This search goes through 11 films with (100) faces to find a density of states near the Fermi level of 0.760 states/eV per atom, within 0.020 states/eV per atom. One candidate is calculated at a time, using r2SCAN in the unnamed code.

The table below gives the mean nearest-neighbour distance of every candidate, taken from earlier calculations.

```
candidate	crystal structure	film	mean nearest-neighbour distance (Å)
HfCo2Si2(100)	I4/mmm	7.4 Å	2.317
Sr2FeCuSO3(100)	P4/nmm	3.8 Å	2.122
Ti2BC(100)	P2_1/m	8.7 Å	2.011
VNi4Si2Ge(100)	–	9 Å, V at the surface	2.316
Sc2AlSi2(100)	P4/mbm	19.6 Å	2.549
NiPdSiGe(100)	Pmn2_1	5.0 Å	2.318
ZrCoBC(100)	P4/nmm	6.7 Å	1.824
TaW(100)	Cmmm	11.1 Å	2.699
CoCuGe2(100)	Pmn2_1	3.5 Å	2.339
LaNi2P2(100)	I4/mmm	4.0 Å	2.323
Hf2SiGe3(100)	–	8 Å, Si at the surface	2.598
```

Among films with (100) faces, a larger mean nearest-neighbour distance mostly goes with a higher density of states near the Fermi level, according to earlier results. The search uses this as a guide. The first calculation, for NiPdSiGe(100), gives 0.356 states/eV per atom. The value lies below the target, so the next candidate needs a larger mean nearest-neighbour distance. TaW(100), with 2.699 Å, gives 1.021 states/eV per atom. By a linear estimate from the last two results, the target lies near a mean nearest-neighbour distance of 2.549 Å. The closest candidate left is Sc2AlSi2(100) (2.549 Å). It gives 0.427 states/eV per atom. Joining the last two results by a straight line suggests a mean nearest-neighbour distance of about 2.633 Å. Hf2SiGe3(100), at 2.598 Å, is the nearest remaining candidate and gives 0.625 states/eV per atom. No match was found. Judging by the results so far and the rule behind the search, the mean nearest-neighbour distance of the wanted crystal should lie between 2.598 Å and 2.699 Å. No candidate left to try has a mean nearest-neighbour distance in that interval. The closest was Hf2SiGe3(100), at 0.625 states/eV per atom.